At which strain along [001] under uniaxial stress does the volume per atom of KLaRu2O6 (P4/mmm) reach 12.37 Å³, within 0.01 Å³? Calculations with PBE in VASP answer this. The available settings are -2.4, -1.2, 0, +1.2 and +2.4 %, and no others.

At 0 %, the first run gives 12.40 Å³.

The result is too high. Recall that stretching a crystal usually gives it more volume. We therefore try -2.4 % and get 12.34 Å³.

A straight line through the last two runs reaches the target at about -1.2 %. The nearest available setting is -1.2 %. It gives 12.37 Å³.

This is within the tolerance of the target value. We stop here after three runs.